Among 10 crystals that contain molybdenum, I want one whose minimum direct gap is 1.52 eV, within 0.03 eV. I run rev-vdW-DF2 in CP2K, one candidate after another.

The volume per atom of every candidate is already known from earlier calculations. I list them here.

<table>
<tr><th>candidate</th><th>volume per atom (Å³)</th></tr>
<tr><td>WMoTe3S (Pmc2_1)</td><td>24.81</td></tr>
<tr><td>WMo3Te8 (Imm2)</td><td>26.52</td></tr>
<tr><td>W2Mo2SeS7 (Cm)</td><td>18.30</td></tr>
<tr><td>Mo4TeSe4S3 (Pm)</td><td>20.56</td></tr>
<tr><td>MoS2 (P6_3/mmc)</td><td>18.01</td></tr>
<tr><td>Mo2SeS3 (Pmc2_1)</td><td>18.88</td></tr>
<tr><td>W3MoTe8 (Imm2)</td><td>26.54</td></tr>
<tr><td>WMoO6 (Pmc2_1)</td><td>12.68</td></tr>
<tr><td>WMoS4 (Pmma)</td><td>17.91</td></tr>
<tr><td>MoSeS (P6_3mc)</td><td>19.45</td></tr>
</table>

I rely on a trend seen in earlier results for crystals that contain molybdenum: a larger volume per atom usually means a smaller minimum direct gap.

First candidate: W2Mo2SeS7. Result: 1.45 eV. Below target. The next choice is WMoS4, with a smaller volume per atom of 17.91 Å³, giving 1.52 eV. That is the crystal sought. I needed two runs to find it.